How the strain along [001] under uniaxial stress must be set to reach the wanted transverse strain in IrSi2 (fluorite)

Find the strain along [001] under uniaxial stress that brings the transverse strain of IrSi2 (fluorite) to -1.1 % within 0.1 %. Calculations use r2SCAN in VASP 6.6.1. The runs are restricted to -2.4, -1.2, +1.2 and +2.4 %, and no other settings are available.

The first run, at -1.2 %, gives 0.6 %. So far the result is too high, and a crystal that is stretched in one direction usually shrinks across it. This points to +1.2 %, where we obtain -0.6 %. A straight line through the two latest results meets the target near +2.2 %, so the next run is at +2.4 %: -1.1 %. That lies within the tolerance, and the search is complete after three runs.